Goal: find the pressure at which InB3As2N2 (R3m) has a change in volume per atom of -9.02 % within 0.30 %, using PBEsol calculations in VASP. Sampling is restricted to 4, 8, 12 and 16 GPa, with nothing in between.

Starting at 12 GPa yields -6.99 %. With the value above target and no direction yet known, a run at 4 GPa follows and yields -2.60 %.

From the last two results, a straight line suggests roughly 15.7 GPa. The nearest choice is 16 GPa, which gives -8.84 %. This falls within the tolerance, so the search for -9.02 % ends with three runs.